The task is to find which of 17 crystals that contain aluminium has an effective electron mass of 0.618 mₑ, within 0.030 mₑ. We shall calculate the effective electron mass with LDA in VASP 6.6.1, taking one candidate after another. These calculations start from crystal structures that had been relaxed with another method, namely r2SCAN. Here is the band gap of each candidate, as found in earlier calculations.

| candidate | band gap (eV) |
|---|---|
| Zn2AlAgTe4 (I-42m) | 0.901 |
| Al3Ga2InP6 (P3m1) | 1.000 |
| SrTiAl2O6 (P4/mmm) | 0.329 |
| InAlN2 (P3m1) | 0.352 |
| Al4AsP3 (Amm2) | 1.231 |
| LuYAl2O6 (Imm2) | 4.388 |
| Al2SnPbO6 (R3) | 1.208 |
| KZr2AlO6 (Amm2) | 3.044 |
| AlGa4As5 (R3m) | 0.472 |
| CaMgAlAgS4 (I-4) | 2.013 |
| Sc2AlGaN4 (I-4) | 2.641 |
| HfAl2PbO6 (P4/mmm) | 2.103 |
| Mg2AlAgS4 (I-42m) | 2.201 |
| Ba2TaAlO6 (Fm-3m) | 3.562 |
| Al4GaInAs6 (C222) | 1.053 |
| AlInO3 (R32) | 2.538 |
| Al2Ge2O7 (C2/c) | 3.568 |

In earlier results for crystals that contain aluminium, the band gap and the effective electron mass mostly rise together, with a larger band gap going with a larger effective electron mass. This tells us which candidate to pick.

We begin with Mg2AlAgS4, which gives an effective electron mass of 0.230 mₑ. We are below the target, so we go to Ba2TaAlO6, whose band gap is larger at 3.562 eV. This gives 0.854 mₑ. A linear estimate from the last two results suggests a band gap of about 3.047 eV. Among those left, KZr2AlO6 is nearest at 3.044 eV. Its result is 0.613 mₑ. That falls within the tolerance, so the search among the crystals is complete.